A Young's modulus of 44.10 GPa, within 6.00 GPa, is sought among 12 crystals that contain oxygen. Candidates are calculated one after another with MACE-MPA-0 in MACE 0.3.16. The table lists the candidates with their volume per atom. The values come from earlier calculations.

```
candidate   structure  volume per atom (Å³)
Na5Li2AgO4       C2/m                14.906
MgAlInO4         Imma                11.486
Nb3CO2          P-3m1                11.269
Zn5CdO6          P3m1                13.099
La2CdSiO6         R-3                12.650
ScZn3InO6         R3m                12.918
Ba2TaAsO6       Fm-3m                14.704
CsYSO            Pmm2                30.806
Li2GaInO4        C2/m                10.316
InCuO2           R-3m                14.403
Mg2GeH2O5        Imm2                12.808
Ti3VO8           C2/m                10.644
```

For crystals that contain oxygen, earlier results link a larger volume per atom with a lower Young's modulus in most cases. The choice of the next candidate followed this rule.

The search starts with Ba2TaAsO6. The result is 159.13 GPa. The result is above the target. So the next candidate has a larger volume per atom: CsYSO, at 30.806 Å³. It gives 21.04 GPa. The result is below the target. So the next candidate has a smaller volume per atom: Na5Li2AgO4, at 14.906 Å³. It gives 40.52 GPa. This crystal is therefore the one sought.